Finding a crystal with a set effective electron mass among crystals that contain antimony

We searched 10 crystals that contain antimony for one with an effective electron mass of 0.390 mₑ (within 0.020 mₑ). Candidates were calculated one after another with PBEsol in VASP. Values of minimum direct gap for all candidates were available from earlier calculations:

| candidate | structure | minimum direct gap (eV) |
|---|---|---|
| Na3SbO4 | P-43n | 2.3 |
| Zn3Sb2S2Cl8 | C2/m | 2.8 |
| BaTaSbO6 | F-43m | 2.6 |
| NaSbTeSe | R3m | 1.2 |
| Ca4SbPO | I4mm | 1.2 |
| InBSbP | R3m | 0.6 |
| Al4Bi2SbAs | P-42m | 0.3 |
| Ca2SbI | R-3m | 1.4 |
| AlPb2SbO6 | P4/mmm | 1.0 |
| Sb2TeS2 | I4_1md | 1.1 |

Earlier results for crystals that contain antimony showed that those with a larger minimum direct gap mostly have a larger effective electron mass. This guided the choice of candidates. A first calculation for AlPb2SbO6 gave 0.332 mₑ. Since the result was too low, we chose Ca4SbPO, with a larger minimum direct gap (1.2 eV). Its result was 0.239 mₑ. Against the rule of thumb, Ca4SbPO took the result further from the target. The minimum direct gap alone did not decide it, and we continued. Since the result was too low, we chose Ca2SbI, with a larger minimum direct gap (1.4 eV). Its result was 0.373 mₑ. This crystal met 0.390 mₑ, which ended the search after three runs.